Goal: find the biaxial strain in the (001) plane at which CeO2 (fluorite) has a band gap of 2.288 eV (±0.003 eV). All runs used r2SCAN in GPAW 26.7.0. All structures had been relaxed with PBEsol before these runs. Runs are only available at -1, -0.5, 0, +0.5 and +1 %.

Starting at 0 %: 2.265 eV. Too low, but one run can't show which way to move. A second run at +0.5 %: 2.228 eV. Drawing a straight line through the last two results gives about −0.31 %. At −0.5 %, the closest setting, the result is 2.281 eV. That moved the right way but too little. At −1 % I get 2.298 eV. −1 % and −0.5 % sit next to each other and their results straddle 2.288 eV, but both fall outside the tolerance. The nearer one is −0.5 %, at 2.281 eV. A linear estimate between them gives roughly −0.71 %.

Full list of runs, in the order in which they were done:

| strain (%) | band gap (eV) |
|---|---|
| 0 | 2.265 |
| 0.5 | 2.228 |
| −0.5 | 2.281 |
| −1 | 2.298 |